Question: which of these 12 crystals that contain tellurium reaches a shear modulus of 14.6 GPa, within 0.9 GPa? I answer it by calculating candidates one by one with PBE in CP2K. Here is the volume per atom of each candidate as known from earlier calculations.

| candidate | structure | volume per atom (Å³) |
|---|---|---|
| Ge4Te3S | Pm-3m | 25.856 |
| SrTe2 | Pa-3 | 41.321 |
| GaAuTe2 | R3m | 32.258 |
| Ba2HfTe4 | I4/mmm | 38.987 |
| In2TeSe | P4/mmm | 28.770 |
| Li3NbTe3S | R3m | 33.866 |
| Hg4TeSeS2 | P3m1 | 30.629 |
| AlCuTe2 | R-3m | 23.021 |
| PbTe | rock salt | 35.426 |
| ScAuTe2 | R3m | 33.300 |
| CdPbTeSe | R3m | 29.600 |
| CdHgTeS | P3m1 | 31.859 |

Earlier results for crystals that contain tellurium show that those with a larger volume per atom mostly have a lower shear modulus. I use this to choose the next candidate. For In2TeSe, my first candidate, I obtain 20.2 GPa. To bring the value down I need a larger volume per atom, so I calculate CdHgTeS (31.859 Å³) and find 12.1 GPa. A linear estimate from the last two results gives a volume per atom of about 30.906 Å³. The closest remaining candidate is Hg4TeSeS2 (30.629 Å³), which yields 12.6 GPa. The result is below the target. Next I try CdPbTeSe, whose volume per atom is smaller (29.600 Å³), and obtain 18.7 GPa. I made four runs in total. Taken together with the guiding rule, they narrow the volume per atom of the wanted crystal to the range between 29.600 Å³ and 30.629 Å³. Among the candidates still untried, none has a volume per atom there, so I end the search without a result. The closest value was 12.6 GPa, for Hg4TeSeS2.